The change in volume per atom of mercury-doped crystals and the search for a target value

Which of 8 mercury-doped crystals has a change in volume per atom of 0.491 %, within 0.100 %? To answer this, the change in volume per atom was calculated one candidate at a time using PBEsol in the unnamed code. For each of the candidates, the distance to the site's neighbours had already been calculated previously, and the values are listed below.

```json
[
  {"candidate": "BP", "crystal structure": "wurtzite", "defect": "Hg-doped, cell of 72 atoms", "mean distance to neighbours (Å)": 2.31},
  {"candidate": "SiB3", "crystal structure": "Imma", "defect": "Hg-doped, cell of 64 atoms", "mean distance to neighbours (Å)": 2.22},
  {"candidate": "GaIn5N6", "crystal structure": "P31m", "defect": "Hg-doped, cell of 36 atoms", "mean distance to neighbours (Å)": 2.29},
  {"candidate": "AlGa2InO6", "crystal structure": "R3", "defect": "Hg-doped, cell of 40 atoms", "mean distance to neighbours (Å)": 2.23},
  {"candidate": "InAgSe2", "crystal structure": "R-3m", "defect": "Hg-doped, cell of 28 atoms", "mean distance to neighbours (Å)": 2.85},
  {"candidate": "InAg2BiS4", "crystal structure": "Pmn2_1", "defect": "Hg-doped, cell of 32 atoms", "mean distance to neighbours (Å)": 2.55},
  {"candidate": "In5As3N2", "crystal structure": "R3m", "defect": "Hg-doped, cell of 30 atoms", "mean distance to neighbours (Å)": 2.54},
  {"candidate": "AlGa3O6", "crystal structure": "R3", "defect": "Hg-doped, cell of 40 atoms", "mean distance to neighbours (Å)": 2.23}
]
```

The choice of candidates was guided by earlier results for mercury-doped crystals, which show that those with a larger distance to the site's neighbours mostly have a smaller change in volume per atom.

1. The search begins with Hg-doped InAgSe2, for which the calculation gives -0.242 %.
2. This is too low, so the next candidate should have a smaller distance to the site's neighbours: Hg-doped In5As3N2, with a distance to the site's neighbours of 2.54 Å, which gives -0.004 %.
3. The value is below the target, so the search moves to a candidate with a smaller distance to the site's neighbours. This is Hg-doped GaIn5N6, whose distance to the site's neighbours is 2.29 Å, and it gives 0.463 %.

As this falls within the allowed deviation from 0.491 %, this crystal is the one that was sought, and the search stopped here.